Among 14 crystals that contain tantalum, a crystal is sought whose maximum zone-centre phonon frequency without LO shift is 256.60 cm⁻¹, to within 20.00 cm⁻¹. For this purpose the maximum zone-centre phonon frequency without LO shift is calculated candidate by candidate with RPBE using SIESTA.

For all candidates the mean atomic mass is known in advance. The values are given in the following table.

```
candidate	structure	mean atomic mass (u)
Cs2TaNbO6	P4/mmm	63.57
Ta2O5	Cmmm	63.13
TaIrO4	P2_1/c	72.86
KNaTa2O6	P4/mmm	52.00
TaRu	P4/mmm	141.01
TaVO4	P2_1/c	49.31
TaMo7	C2/m	106.57
TaNbAg2O6	R3	58.56
TaWMo2	P2/m	139.17
TaAl2	P6/mmm	78.30
Na2TaNbO6	P4/mmm	41.58
KNaTa2S6	P4/mmm	61.63
TaSiC2	P-4m2	58.26
TaC	rock salt	96.48
```

The selection makes use of the observation, from earlier results for crystals that contain tantalum, that a higher mean atomic mass is mostly accompanied by a lower maximum zone-centre phonon frequency without LO shift.

A value of 868.51 cm⁻¹ results for TaNbAg2O6, the first candidate. To lower the result, a crystal with a higher mean atomic mass is required, and TaWMo2, with 139.17 u, is selected. It gives 231.32 cm⁻¹. Since the value falls short of the target, a candidate with a lower mean atomic mass is chosen, namely TaMo7 (106.57 u). The calculation yields 254.62 cm⁻¹. This crystal is therefore the one that was sought, and the search ends.